Our target is a mean nearest-neighbour distance of 1.869 Å for SiC (P6_3mc), within 0.002 Å, and the setting to vary is the biaxial strain in the (0001) plane. Each run is a PET-OMAD-S calculation in UPET. Only certain settings are open to the calculations here, namely -3.6, -2.4, -1.2 and 0 %.

At -3.6 %, the starting point, the result is 1.838 Å. At this point the value is too low. It is well established that stretching a crystal usually moves its atoms apart, so -1.2 % is the sensible next step. It gives 1.869 Å. This falls within the tolerance of the target, and the search ends after two runs.